**Finding the biaxial strain in the (001) plane that gives InN (zinc blende) the wanted volume per atom**

At which biaxial strain in the (001) plane does the volume per atom of InN (zinc blende) reach 15.228 Å³, within 0.030 Å³? We answer this with LDA calculations in CP2K 2026.2. We pick the answer from -4.5, -3, -1.5 and 0 %, because those are the only settings we can run.

The first run, at 0 %, gives 15.287 Å³.

So far the result is too high. We know that stretching a crystal usually gives it more volume, so the next run uses −3 % and gives 14.941 Å³.

The runs at −3 % and 0 % enclose the target, so we pick −1.5 % between them and obtain 15.127 Å³.

No setting reaches 15.228 Å³ within the tolerance. The target lies between the results for −1.5 % and 0 %, but neither comes close enough. The closest is 0 %, with 15.287 Å³. A straight line between the two results reaches 15.228 Å³ at about −0.6 %.

For reference, the next table shows each run from this page in the order in which it was made.

\begin{tabular}{lr}
\hline
strain (\%) & volume per atom (Å³) \\
\hline
0 & 15.287 \\
-3 & 14.941 \\
-1.5 & 15.127 \\
\hline
\end{tabular}